Searching crystals that contain germanium for a chosen effective electron mass

The task is to find which of 11 crystals that contain germanium comes to an effective electron mass of 0.167 mₑ, allowing 0.030 mₑ. The candidates are calculated with PBEsol+U in VASP 6.6.1, one at a time.

From previous calculations, the band gap is known for all of the candidates. These values are collected in the table.

```
candidate	band gap (eV)
MgZnSiGeP4 (I-4)	1.232
Zn2SiGeP4 (I-4)	1.045
SiGeO4 (F-43m)	3.973
Si3GeO8 (P2/m)	3.674
Mg2SiGeP4 (I-4)	1.288
ZrHfGe2O8 (P422)	3.598
Hf3GeO8 (P2/m)	2.477
ZrHfTiGeO8 (P222)	3.087
HfSi2GeO8 (Immm)	2.329
GeSn3O8 (P2/m)	0.821
Ti3GeO8 (P2/m)	1.928
```

The choice of candidates was guided by a trend seen in earlier results for crystals that contain germanium: those with a larger band gap mostly have a larger effective electron mass.

1. For the first candidate, Zn2SiGeP4, the calculated effective electron mass is 0.447 mₑ.
2. The value is too high. The next choice is therefore GeSn3O8, which has a smaller band gap of 0.821 eV, and its result is 0.179 mₑ.

Since this lies within the tolerance, this crystal is the one being searched for.